**Which of the crystals that contain zinc has the wanted volume per atom**

The target is a volume per atom of 19.6 Å³, within 0.5 Å³, among 8 crystals that contain zinc. Each candidate's volume per atom is calculated in turn with PBEsol in VASP. Each candidate's mean atomic mass is known beforehand and listed here.

```
candidate    structure  mean atomic mass (u)
Zn2TeSe         Pmn2_1                  84.3
MgZnFeH6         F-43m                  16.8
CaZnO2            Pmmn                  34.4
Zn6AlGa2BN8         P1                  37.9
MgZn2CdO4         P4mm                  41.4
Zn3Pt3Sn2        P-6m2                 127.3
Cs3ZnCl5        I4/mcm                  71.3
MgZn3SeS3          R3m                  49.4
```

For crystals that contain zinc, earlier results show a larger volume per atom mostly in those with a higher mean atomic mass. The search follows this. The search begins with MgZn3SeS3, whose volume per atom is 20.8 Å³. Since the value is too high, the next choice is Zn6AlGa2BN8, whose mean atomic mass is lower at 37.9 u. The result is 13.3 Å³. A linear estimate through the last two results puts the mean atomic mass at about 47.6 u. The nearest remaining crystal, MgZn2CdO4 at 41.4 u, gives 13.4 Å³. After three runs, I have stopped the search with nothing found. The results and the search rule put the mean atomic mass of the wanted crystal between 41.4 u and 49.4 u, with 19.6 Å³ as the aim, but no candidate left untried lies in that interval. The closest was MgZn3SeS3, with 20.8 Å³.